Crystals that contain palladium screened by bulk modulus

With MACE-MPA-0 in MACE, 14 crystals that contain palladium are calculated one at a time until a bulk modulus within 5.00 GPa of 148.64 GPa is found.

The table below lists the formation energy of each candidate, taken from earlier calculations.

```
candidate            formation energy (eV/atom)
Co4PdPt2Rh (P2/m)                        0.0170
LaNi4Pd (Cmmm)                          −0.3593
Pd3PtSi4 (Pm)                           −0.5899
Sc4Pd3PtSb4 (P-43m)                     −1.0745
Rb2Pd3Te4 (Fddd)                        −0.6429
Co3PdGe4 (C2/m)                         −0.2324
TiPdRuSi6 (P3m1)                        −0.2584
NiPdBi2 (P-3m1)                         −0.1825
Ni3Pd3Sn2 (Pmm2)                        −0.2848
CoNiPdPt (Pmmm)                         −0.0148
PdPt (P4/mmm)                           −0.0325
PdPtW (Imm2)                            −0.2604
Pd4SiGe3 (I4mm)                         −0.4030
ScFePd (Imma)                           −0.3980
```

Among crystals that contain palladium, earlier calculations indicate that a higher formation energy usually goes with a higher bulk modulus, and the search is guided accordingly.

The first candidate is LaNi4Pd, and its bulk modulus comes out at 116.59 GPa. Since the value lies below the target, Co3PdGe4 is chosen for its higher formation energy of −0.2324 eV/atom. Its result is 151.39 GPa. This is the crystal that was sought, and the search ends.